The aim of this numerical experiment is to find the biaxial strain in the (0001) plane at which the volume per atom of Si3Ge2SnC2 (P3m1) reaches 16.509 Å³, within 0.050 Å³, using LDA calculations in GPAW. Within the present set of calculations, the setting can take only the values -2, -1, 0, +1 and +2 %, and values in between are not accessible.

The search opens with a run at -1 %, which gives 16.215 Å³.

As the current result is too low and stretching a crystal usually gives it more volume, the search continues on the side this indicates, with +1 %. That run gives 16.749 Å³.

A linear estimate based on the two latest runs puts the target near +0.1 %. Running at 0 %, the nearest available setting, we obtain 16.477 Å³.

This lies within the tolerance around the target of 16.509 Å³, so the search ends here after three runs.